A survey of crystals of three elements for a target heat capacity at 300 K

Among 9 crystals of three elements, we seek one whose heat capacity at 300 K is 24.1 J/(K·mol of atoms) within 0.3 J/(K·mol of atoms), calculating candidates one by one with PBEsol in VASP 6.6.1. Earlier calculations give the volume per atom of each candidate, as listed in the table below.

| candidate | structure | volume per atom (Å³) |
|---|---|---|
| SrCuO2 | P4/mmm | 13.015 |
| AlGa2N3 | I-4m2 | 11.062 |
| HfSnSe4 | I-4 | 30.224 |
| Sc3HfB8 | P6/mmm | 9.806 |
| LaYSn6 | Fm-3m | 25.799 |
| Li2AlPt | F-43m | 13.454 |
| AlBSb2 | R3m | 23.448 |
| CdHg3S4 | Cm | 25.353 |
| TaNbB2 | P4/mmm | 11.920 |

Among crystals of three elements, a larger volume per atom has generally gone together with a higher heat capacity at 300 K in earlier results. The search makes use of this.

1. The first candidate is SrCuO2, whose heat capacity at 300 K comes out at 22.3 J/(K·mol of atoms).
2. This is too low, so a crystal with a larger volume per atom is taken next: Li2AlPt, whose volume per atom is 13.454 Å³. It gives 21.7 J/(K·mol of atoms).
3. Contrary to the rule of thumb, Li2AlPt has moved away from the target, and so the volume per atom cannot be the only factor. We carry on with the remaining candidates. Being too low, the result points towards a larger volume per atom. The choice falls on AlBSb2 (23.448 Å³), which gives 21.5 J/(K·mol of atoms).
4. Against expectation, AlBSb2 lies further from the target than before, which shows that the volume per atom alone does not decide the outcome. We proceed with the search. As the result falls short of the target, the next candidate should have a larger volume per atom. HfSnSe4, with 30.224 Å³, yields 24.1 J/(K·mol of atoms).

The result agrees with the target of 24.1 J/(K·mol of atoms) to within the tolerance, so this crystal is the one required.